**Finding the strain along [100] under uniaxial stress at which Ba2SrTi3O9 (P4/mmm) reaches a target volume per atom**

For Ba2SrTi3O9 (P4/mmm), the strain along [100] under uniaxial stress giving a volume per atom of 12.665 Å³ within 0.010 Å³ is located with PET-OMat-S calculations in UPET. The accessible settings are limited to -4.5, -3, -1.5 and 0 %.

Starting at 0 %, the result is 12.834 Å³.

-3 % is chosen next because the value is too high and stretching a crystal usually gives it more volume. It gives 12.659 Å³.

This is within tolerance of the target, and the search ends.

Interpolation between the runs places exactly 12.665 Å³ at about -2.90 %.